Finding the biaxial strain in the (100) plane at which K3TaNb2O9 (Amm2) reaches a target density

The density of K3TaNb2O9 (Amm2) depends on the biaxial strain in the (100) plane. Runs with MACE-MPA-0 in MACE are used to find where it comes to 4.81 g/cm³, within 0.02 g/cm³. Runs can only be done at 0, +1.5, +3 and +4.5 %. Nothing in between is available.

The first run, at 0 %, gives 5.14 g/cm³. So far the result is too high. It is known that stretching a crystal usually lowers its density. This points to +3 % as the next setting, and it gives 4.92 g/cm³. The linear estimate from the last two runs puts the target near +4.5 %. We run at +4.5 %, the closest setting, and obtain 4.82 g/cm³. This meets the tolerance, which ends the search after three runs.